The search covers 11 crystals of space group P3m1 that contain carbon, looking for a formation energy of 0.9577 eV/atom with a tolerance of 0.0200 eV/atom. Each candidate is calculated separately with rev-vdW-DF2 in VASP. The following table collects the volume per atom of each candidate from earlier calculations.

```
candidate    volume per atom (Å³)
Si5Ge3PbC3                  15.96
Ti2Ge2SnC                   18.98
Si5Ge3Sn3C5                 16.42
Ge2Sn2Pb3C3                 22.58
Si4GeSn2C5                  13.99
Ta4Ge3Sn4C5                 18.45
Ti2Si3Sn2C3                 15.44
VSi2SnC2                    13.89
TaSiC2                      12.33
Zr3Ta3Ge2C4                 17.52
Zr2Si4GeC5                  13.19
```

Within crystals of space group P3m1 that contain carbon, those with a larger volume per atom have mostly shown a higher formation energy in earlier results, and the selection follows this rule.

Calculation starts with Ti2Ge2SnC, whose formation energy comes out at 0.1572 eV/atom. The next candidate, Ge2Sn2Pb3C3, has a larger volume per atom of 22.58 Å³, chosen because the last result was too low. Its result is 0.9454 eV/atom. This is the crystal that matches 0.9577 eV/atom, found after two runs.